The aim was to identify which of 9 films with (100) faces had an ionisation energy of 5.958 eV within 0.100 eV. Candidates were calculated one after the other with r2SCAN in the unnamed plane-wave code.

The band gap of each candidate, known from earlier calculations, is listed below.

| candidate | crystal structure | film | band gap (eV) |
|---|---|---|---|
| CuAsS(100) | Pnma | 5.6 Å | 0.49 |
| KLaHf2O6(100) | I-42m | 8.5 Å | 4.13 |
| KLaTi2O6(100) | I-42m | 5.5 Å | 3.49 |
| Na3BiO4(100) | I-42m | 7.9 Å | 1.09 |
| V2O5(100) | Pmmn | 7.1 Å | 2.33 |
| Zn4TeSe2S(100) | I-42m | 11.4 Å | 1.05 |
| Ag2GeTeS2(100) | Imm2 | 8.3 Å | 1.31 |
| SnO2(100) | rutile | 12.1 Å | 2.13 |
| Ag3AsS4(100) | Pmn2_1 | 7.7 Å | 1.82 |

For films with (100) faces, earlier results indicated that the ionisation energy was mostly higher when the band gap was larger. The choice of candidates followed this trend.

1. The calculation for CuAsS(100), the first candidate, yielded 4.625 eV.
2. Since the value fell short of the target, the next candidate was chosen with a larger band gap. The calculation for Ag3AsS4(100) (1.82 eV) yielded 6.011 eV.

This crystal was therefore identified as the one sought, and the search ended after two runs.